Which of 11 crystals of space group Cmm2 that contain germanium reaches a minimum direct gap of 0.4 eV within 0.1 eV? I address this with PBE calculations in VASP, one candidate after another. The table gives the mean nearest-neighbour distance of every candidate, as obtained in earlier calculations.

```
candidate  mean nearest-neighbour distance (Å)
Hf2GeSnO8                                 2.00
Si2GeSnO8                                 1.83
ZrHfGe2O8                                 1.95
SiGe2SnO8                                 1.87
ZrGeSn2O8                                 2.00
Si5Ge3                                    2.39
Si7Ge                                     2.37
HfGeSn2O8                                 2.00
Zr2SiGeO8                                 1.89
TiGeSn2O8                                 1.97
Hf2SiGeO8                                 1.89
```

In earlier results for crystals of space group Cmm2 that contain germanium, candidates with a larger mean nearest-neighbour distance mostly showed a smaller minimum direct gap. I choose the next candidate accordingly.

HfGeSn2O8 is calculated first and gives 1.5 eV. Too high. A crystal with a larger mean nearest-neighbour distance comes next, namely Si7Ge at 2.37 Å, which gives 0.4 eV. I therefore take this crystal as the one I was looking for, since its result meets the target within the tolerance. In total I made two runs.